## A search over biaxial strain in the (001) plane for a given maximum zone-centre phonon frequency without LO shift in HfIr3 (Cu3Au type)

To see at which biaxial strain in the (001) plane HfIr3 (Cu3Au type) attains a maximum zone-centre phonon frequency without LO shift of 186.57 cm⁻¹, within 0.80 cm⁻¹, we run a sequence of calculations with PBEsol in VASP. We should keep in mind that runs can only be made at the following settings: -1.2, 0, +1.2 and +2.4 %.

Starting at 0 %, we find 179.48 cm⁻¹. The value is below the target. With a single point the direction is not yet known, so a second run follows at -1.2 %. It gives 186.61 cm⁻¹. This result is within the tolerance, so the search is finished.